To find the crystal among 11 crystals of three elements whose minimum direct gap is 3.414 eV, within 0.100 eV, the candidates were calculated one by one with VASP at the r2SCAN+D3(BJ) level. For the structures, I used geometries that had been relaxed earlier with PBE.

The table below lists the known mean atomic mass of all the candidates.

\begin{tabular}{lr}
\hline
candidate & mean atomic mass (u) \\
\hline
Bi2SeO2 (I4/mmm) & 106 \\
Si3GeO8 (P2/m) & 24 \\
NaHO (Cmcm) & 13 \\
MgZn4S5 (R3m) & 45 \\
BaSnO3 (cubic perovskite) & 61 \\
Si2SnO6 (C2) & 30 \\
NaAuF4 (I4/mcm) & 49 \\
Si3Ge3N8 (Imm2) & 30 \\
ZnCd3O4 (P-43m) & 58 \\
Al4GaSb5 (I-4) & 79 \\
MgCd4Se5 (R3m) & 87 \\
\hline
\end{tabular}

For crystals of three elements, earlier results indicate that a higher mean atomic mass usually goes together with a smaller minimum direct gap. This helped in deciding which candidate to try.

1. The first candidate is ZnCd3O4, whose minimum direct gap comes out as 0.185 eV.
2. Because the last result is too low, NaHO was taken next, as its mean atomic mass of 13 u is lower, and the calculation gives 3.417 eV.

As this falls within the allowed deviation from 3.414 eV, this crystal is the one that was sought, and the search stopped here.